Which of 14 crystals of space group P-6m2 has an elastic constant C13 of 18 GPa, to within 4 GPa? The elastic constant C13 is obtained candidate by candidate from PBE calculations in VASP 6.6.1.

Earlier calculations give the mean nearest-neighbour distance of each candidate, as listed in the following table.

| candidate | mean nearest-neighbour distance (Å) |
|---|---|
| AgSn3 | 3.105 |
| ZrHfN2 | 2.278 |
| RbPb2PBr2 | 3.190 |
| Ti2NCl | 2.271 |
| SiSn | 2.503 |
| TaInO2 | 2.210 |
| Ga2InCuO4 | 2.001 |
| GaInBi2O6 | 2.118 |
| ScAlBi2O6 | 2.065 |
| Sc2InCuO4 | 2.043 |
| Tl3I2Br | 3.483 |
| InNi4Sb | 2.532 |
| InAg3 | 2.938 |
| Zr2TaNbN4 | 2.234 |

For crystals of space group P-6m2, previous results show a lower elastic constant C13 in most cases where the mean nearest-neighbour distance is larger. This relation directs the search.

InNi4Sb is taken first and gives 69 GPa. As the result exceeds the target, the next candidate has a larger mean nearest-neighbour distance. This is InAg3, at 2.938 Å, which gives 57 GPa. This is too high, so a crystal with a larger mean nearest-neighbour distance is taken next: Tl3I2Br, whose mean nearest-neighbour distance is 3.483 Å. It gives 12 GPa. A result below the target calls for a crystal with a smaller mean nearest-neighbour distance. The next candidate, RbPb2PBr2 (3.190 Å), gives 18 GPa. This crystal is therefore the one sought, and the search ends.